Problem: for Na3LiS4 (P-3m1), which biaxial strain in the (0001) plane brings the mean nearest-neighbour distance to 2.500 Å within 0.002 Å? Each trial is a PBEsol calculation in VASP 6.6.1. We may compute the crystal at -2.4, -1.2, 0, +1.2 and +2.4 % and at no other setting.

Start at 0 %: the result is 2.488 Å. The value is too low. We know that stretching a crystal usually moves its atoms apart, so +2.4 % is the setting to try, and it yields 2.512 Å.

A linear estimate gives about +1.2 %. The nearest setting that can be run is +1.2 %. It gives 2.500 Å. This matches 2.500 Å within the tolerance, which ends the search.